The question here is which of 10 crystals that contain yttrium has a band gap of 1.21 eV, within 0.05 eV. We calculate the band gap one candidate at a time with AM05 in VASP.

Each candidate's volume per atom is already known from earlier calculations, and the table collects them:

```
candidate,volume per atom (Å³)
YTaO4 (P-4m2),11.27
YP (rock salt),21.99
YBi (rock salt),30.39
YPd3 (Cu3Au type),16.68
Y2In3N5 (R-3m),13.22
YCu (CsCl type),20.24
YMgAuPb (F-43m),22.66
Y2Al3N5 (R-3m),10.67
Y2Ga3N5 (R-3m),11.33
Y3InN4 (R-3m),13.84
```

To choose the next candidate, we lean on earlier results for crystals that contain yttrium, which show that those with a larger volume per atom mostly have a smaller band gap.

Our first choice is Y3InN4, and we get 0.86 eV. As the result falls short of the target, YTaO4, with a smaller volume per atom of 11.27 Å³, is calculated next and gives 2.34 eV. A straight line through the last two results puts the target at a volume per atom of about 13.23 Å³. Of the crystals left, Y2In3N5 comes closest with 13.22 Å³, and it gives 1.20 eV. This result is close enough to 1.21 eV, which makes it the crystal we were after.